The question is which pressure gives CaHfO3 (cubic perovskite) a volume per atom of 13.977 Å³, to within 0.030 Å³. I answered it with PBE calculations in GPAW. Runs are only available at 0, 2, 4, 6 and 8 GPa.

First run at 2 GPa, result 13.829 Å³. Pressure lowers the volume per atom. With the current value too low, that points to 0 GPa, and the run there gives 13.992 Å³. That meets the target of 13.977 Å³ within the tolerance, so no further runs are needed. Between the runs, exactly 13.977 Å³ corresponds to about 0.18 GPa by interpolation.